Our target is a maximum atomic spin moment of 0.783 μB for Nb2MnSi6 (C222), within 0.010 μB. We vary the biaxial strain in the (001) plane and calculate each setting with LDA in VASP. Before these calculations, we relax the crystal structures with PBE. Here the calculation accepts only a few settings, namely 0, +1, +2 and +3 %.

A first calculation at +2 % gives 0.809 μB. The value lies above the target. A single run gives no direction, so we add a second run at 0 %, which gives 0.688 μB. Since 0 % and +2 % bracket the target, we try +1 %, which lies between them, and get 0.746 μB. We find no setting within the tolerance. The results for +1 % and +2 % enclose the target, 0.783 μB, and +2 % lies closest at 0.809 μB. Drawing a straight line between the two, we estimate the target at about +1.6 %.

The following table gathers each of these runs in the sequence we performed them.

| strain (%) | max. spin moment of an atom (μB) |
|---|---|
| 2 | 0.809 |
| 0 | 0.688 |
| 1 | 0.746 |